# Determination of the pressure at which HfPbSO2 (P4/mmm) attains a given mean nearest-neighbour distance

For HfPbSO2 (P4/mmm), the mean nearest-neighbour distance depends on the pressure. The aim is to find the setting that gives 2.311 Å within a tolerance of 0.003 Å, and optB86b-vdW calculations in VASP are used for this. Only a limited set of settings is available for the calculations, namely 0, 3, 6 and 12 GPa.

The search is begun at 0 GPa, where 2.326 Å is found.

It is known that pressure usually brings the atoms closer together. With the current value too high, the setting is therefore moved to 3 GPa, and 2.309 Å is obtained.

The target of 2.311 Å is thus met within the tolerance, and the search is complete after two runs.